We search 9 crystals of space group P-6m2 that contain copper for a crystal whose longitudinal speed of sound is 4.858 km/s to within 0.070 km/s. Each candidate is calculated separately with PBEsol, using the unnamed plane-wave code.

The table below gives the volume per atom for each candidate, taken from earlier calculations.

| candidate | volume per atom (Å³) |
|---|---|
| CuRu5 | 13.141 |
| AlCu6Rh | 11.973 |
| CuRh3 | 13.136 |
| Sr2NiCuAs2 | 21.316 |
| Cu3Pd3Sn2 | 14.888 |
| InCu2Sn | 18.112 |
| Al2CuAg | 14.748 |
| Sr2NiCuSb2 | 24.900 |
| InCuAg2 | 16.953 |

We can use a trend from earlier results for crystals of space group P-6m2 that contain copper: those with a larger volume per atom mostly show a lower longitudinal speed of sound.

1. Starting with InCu2Sn, we obtain 4.073 km/s.
2. Because the last result is too low, the next choice is Al2CuAg, a crystal with a smaller volume per atom (14.748 Å³). It gives 5.191 km/s.
3. A linear estimate from the last two results places the target near a volume per atom of 15.750 Å³. The nearest remaining candidate is Cu3Pd3Sn2 (14.888 Å³), which yields 4.539 km/s.

After three runs, we stop the search without having found the crystal we were looking for. The rule we followed, together with the values obtained so far, places the wanted volume per atom between 14.748 Å³ and 14.888 Å³. No candidate left on the list lies in that interval. The nearest value we obtained was 4.539 km/s, for Cu3Pd3Sn2.